# A screen of crystals of four elements for a chosen elastic constant C11

The search covers 12 crystals of four elements. Target: an elastic constant C11 of 376 GPa, within 20 GPa. Each run is one PET-OMAD-S calculation in UPET 0.3.1 for one candidate. We already know the mean nearest-neighbour distance of every candidate from earlier calculations. Here they are.

```
candidate     structure  mean nearest-neighbour distance (Å)
HfMo2CN2           P3m1                                 2.16
TiAlWC            P-6m2                                 2.27
CdCu2GeTe4          I-4                                 2.59
Al2GaAs2N          P3m1                                 2.17
Hf2Si2PCl          P4mm                                 2.60
GaInBP3            P3m1                                 2.19
ZnInPTe             R3m                                 2.46
TaNb2VC4          I-4m2                                 2.17
Zn3Cd2Te3Se2        R3m                                 2.61
K2TaSbO6          Fm-3m                                 2.15
Ta2Nb2BC          P-3m1                                 2.21
AlGa3InP5           R3m                                 2.37
```

Among crystals of four elements, earlier results link mean nearest-neighbour distance and elastic constant C11: those with a larger mean nearest-neighbour distance mostly have a lower elastic constant C11. This helps us pick.

First candidate: TaNb2VC4. Result: 585 GPa.

Since the result is too high, we choose a crystal with a larger mean nearest-neighbour distance. This is AlGa3InP5, at 2.37 Å. Its result is 135 GPa.

A straight line through the last two results puts the target at a mean nearest-neighbour distance of about 2.26 Å. Of the remaining candidates, TiAlWC comes nearest (2.27 Å). It gives 302 GPa.

From a straight line through the two most recent points, a mean nearest-neighbour distance of about 2.23 Å is expected to meet the target. Among those left, Ta2Nb2BC (2.21 Å) is nearest, and its result is 359 GPa.

This is the crystal we wanted. It took four runs.